**Tuning the mean nearest-neighbour distance of Mg4CdO5 (I-4m2) by biaxial strain in the (001) plane**

Mg4CdO5 (I-4m2): vary biaxial strain in the (001) plane until the mean nearest-neighbour distance is 1.9894 Å (tolerance 0.0004 Å). Calculated with SCAN using VASP 6.6.1. Runs are available only at -2.4, -1.6, -0.8 and 0 %.

The first calculation, at 0 %, gives 1.9919 Å.

Value so far is too high. Since stretching a crystal usually moves its atoms apart, the next setting is -1.6 %, which gives 1.9863 Å.

From a linear fit to the last two runs, target near -0.71 %. Closest setting -0.8 % gives 1.9892 Å.

The result is close enough to 1.9894 Å. Search ends.